## Finding the pressure that gives Si3Ge3N8 (Cc) a wanted volume per atom

At which pressure does Si3Ge3N8 (Cc) have a volume per atom of 11.4 Å³, within 0.1 Å³? We answer this question with MACE-MPA-0 calculations in MACE. The calculations are possible at 0, 5, 10 and 20 GPa and at no other setting.

We start at 0 GPa and obtain 11.7 Å³.

The current value is too high, and pressure lowers the volume per atom. The next setting is therefore 5 GPa. It returns 11.4 Å³. This lies within the tolerance of the target, so the search ends after two runs.